### W (Pm-3n): finding the strain along [111] under uniaxial stress that gives a target volume per atom

Using r2SCAN in VASP 6.6.1, we searched for the strain along [111] under uniaxial stress at which W (Pm-3n) has a volume per atom of 16.293 Å³, within 0.010 Å³. Only -2, -1, 0, +1 and +2 % are available as settings for the runs.

A first calculation at 0 % yields 16.196 Å³. It is known that stretching a crystal usually gives it more volume. The result so far was too low, so the next setting was +2 %. This gave 16.299 Å³. The target was 16.293 Å³, and this result is within the tolerance. The search ended after two runs. By interpolation, the value would be exactly 16.293 Å³ at about +1.88 %.